Strain along the line at right angles to a shortest lattice vector under uniaxial stress needed for a target electron affinity in InB2N3 (single layer)

The strain along the line at right angles to a shortest lattice vector under uniaxial stress giving InB2N3 (single layer) an electron affinity of 2.045 eV (within 0.007 eV) is sought. Each run uses PBE in CP2K 2026.2. Runs are available only at 0, +0.75, +1.5 and +3 %.

Start at 0 %. Result: 2.014 eV.
Result of the first run is below the target. That run already sat at the limit of the range, so the search can only move one way. +0.75 % gives 2.046 eV.
The result is close enough to 2.045 eV. Search ends.
Interpolation between the bracketing runs gives about +0.727 % for 2.045 eV.